### Finding the strain along [1-100] under uniaxial stress that gives CdMoSiO6 (P312) the right band gap

To settle which strain along [1-100] under uniaxial stress yields a band gap of 1.678 eV for CdMoSiO6 (P312), within 0.005 eV, a series of PBE calculations was run in GPAW. Before these calculations, the crystal structures had been relaxed with a different method, PBEsol. Runs are available at 0, +1.2, +2.4 and +3.6 % and at no other settings.

To begin with, a run at 0 % gives 1.780 eV. The search began at the edge of the range, where the result turned out too high. That narrowed the options to settings on one side only, and the following run, with +1.2 %, gives 1.741 eV.

Fitting a straight line to the last two points puts the target near +3.1 %. At +3.6 %, the nearest setting available, the result is 1.680 eV. That is within the tolerance, so the search ends there, after three runs.